## Selecting from crystals that contain silicon by mean nearest-neighbour distance

Here we search 12 crystals that contain silicon for a mean nearest-neighbour distance of 2.40 Å within 0.03 Å. We run PET-OMat-S calculations in UPET, one candidate after the other. We do know one thing in advance: the mean atomic mass of each candidate, listed below.

| candidate | mean atomic mass (u) |
|---|---|
| HfNbSiC (P4/mmm) | 77.9 |
| Co3PdSi4 (R3) | 49.4 |
| HfAlSiC (R3m) | 61.4 |
| ZrSi5N8 (Pm) | 24.6 |
| Si6GeSnO16 (C2) | 25.7 |
| TiSi5C6 (P31m) | 21.7 |
| Si2GeC3 (P6_3mc) | 27.5 |
| Mo3Si4Ge2 (C2/m) | 60.6 |
| TiIrSi2 (Pmc2_1) | 74.1 |
| Ta3Si5 (P4/mmm) | 85.4 |
| Lu2Si2O7 (C2/m) | 47.1 |
| CoNi3Si8 (Pm-3m) | 38.3 |

Earlier results for crystals that contain silicon show that those with a higher mean atomic mass mostly have a larger mean nearest-neighbour distance. We use this to guide the choice. The search starts at HfAlSiC, and the mean nearest-neighbour distance we obtain is 2.32 Å. That is too low, so we turn to a crystal with a higher mean atomic mass: TiIrSi2, with 74.1 u. It gives 2.41 Å. So this crystal fits the target within the tolerance, and we stop here.